At what biaxial strain in the (001) plane does WMo3Te6Se2 (Pm) reach a band gap of 1.20 eV, to within 0.01 eV? Calculations with HSE06@PBE in GPAW answer this. Structures were not relaxed in these runs but taken from a prior relaxation with rev-vdW-DF2. The runs are restricted to -1, -0.5, 0, +0.5 and +1 %. No other settings can be used.

At 0 %, the first value obtained is 1.13 eV. That is too low, and a single run does not show which way to go, so a second run is made at -0.5 %. It gives 1.16 eV. On a straight line through the two most recent points, the target would be met at about -1.17 %. The closest available setting, -1 %, gives 1.20 eV. The result lies within the tolerance, which ends the search after three runs.